# Search over biaxial strain in the (100) plane for a target in-plane stress in Lu2Si2O7 (C2/m)

For Lu2Si2O7 (C2/m), we searched for the biaxial strain in the (100) plane at which the in-plane stress equals 6.4 GPa to within 0.7 GPa, using r2SCAN as implemented in the unnamed plane-wave code. Only the settings -3, -1.5, +1.5 and +3 % are accessible in these calculations.

A first run at +1.5 % gives 3.4 GPa. Our value is too low. We know that more stretching needs more tensile stress, so the next setting to try is +3 %, and it yields 6.7 GPa. This is within the tolerance, so the search is complete. By interpolation between the runs, the exact value of 6.4 GPa corresponds to about +2.86 %.